## A target net spin moment per atom: choosing among films that contain rhodium

Which of 8 films that contain rhodium has a net spin moment per atom of 0.414 μB, within 0.040 μB? We calculate the net spin moment per atom for one candidate at a time, with PBEsol in FLEUR. We start from the density of states near the Fermi level values of the candidates, which come from earlier calculations:

| candidate | crystal structure | film | DOS within 0.2 eV of the Fermi level (states/eV per atom) |
|---|---|---|---|
| Ni2Rh3(001) | – | 9 Å, Ni at the surface | 1.526 |
| MnRh2Sn(110) | Heusler | 8.8 Å | 0.589 |
| MgFeRh2(110) | – | 8 Å, Mg at the surface | 0.748 |
| AlFe2Rh(110) | – | 8 Å, Rh at the surface | 1.073 |
| CoNi2Cu2Rh(100) | – | 12 Å, Rh at the surface | 1.110 |
| TiFeRh2(110) | – | 8 Å, Ti at the surface | 1.015 |
| FeRh(110) | – | 8 Å, Fe at the surface | 0.851 |
| Co2Rh3(111) | – | 11 Å, Co at the surface | 1.409 |

We can use a trend from earlier results: in films that contain rhodium, a higher density of states near the Fermi level usually comes with a smaller net spin moment per atom.

First comes Co2Rh3(111): 0.856 μB. This lies above the target. A crystal with a higher density of states near the Fermi level comes next, namely Ni2Rh3(001) (1.526 states/eV per atom), and the result is 0.411 μB. That is close enough to the target of 0.414 μB, so this crystal is the answer.